This section locates, by r2SCAN calculations in VASP, the share of Se replaced by S for which the lattice parameter a of InSe (single layer) equals 3.88 Å within 0.01 Å. Calculations are available only at 0, 25, 50, 75 and 100 %.

At 75 %, the first calculation yields 3.92 Å.

The result lies above the target. To establish the direction, a second run at 100 % is needed, and it gives 3.88 Å. This value falls within the tolerance, and no further runs are needed.